### Selecting a crystal from crystals with the Heusler structure that contain germanium by its formation energy

The aim is to find, among 8 crystals with the Heusler structure that contain germanium, a crystal with a formation energy of 0.2325 eV/atom, accepted within 0.0300 eV/atom. Each candidate is calculated separately with r2SCAN, using the unnamed plane-wave code.

The search is guided by the mean atomic mass, which is known for each candidate and listed here.

| candidate | mean atomic mass (u) |
|---|---|
| LiGa2Ge | 54.8 |
| FeCo2Ge | 61.6 |
| RuWGe2 | 107.5 |
| LiPd2Ge | 73.1 |
| ScRuGe2 | 72.8 |
| LiIn2Ge | 77.3 |
| IrWGe2 | 130.3 |
| PtWGe2 | 131.0 |

Previous results for crystals with the Heusler structure that contain germanium point to a common trend, in which candidates with a higher mean atomic mass mostly have a higher formation energy. This trend is used to pick the next candidate.

The first crystal to be calculated is LiGa2Ge, and the result is 0.0614 eV/atom. The result is below the target. The search therefore moves to a crystal with a higher mean atomic mass, ScRuGe2 (72.8 u), which gives -0.3875 eV/atom. Contrary to the rule of thumb, ScRuGe2 lies further from the target than the previous candidate. This shows that the mean atomic mass is not the only factor, and the search goes on. Because the value is too low, the search turns to PtWGe2, which has a higher mean atomic mass (131.0 u). The calculation gives 0.2511 eV/atom. The search is complete after three runs, because this crystal matches the target within the tolerance.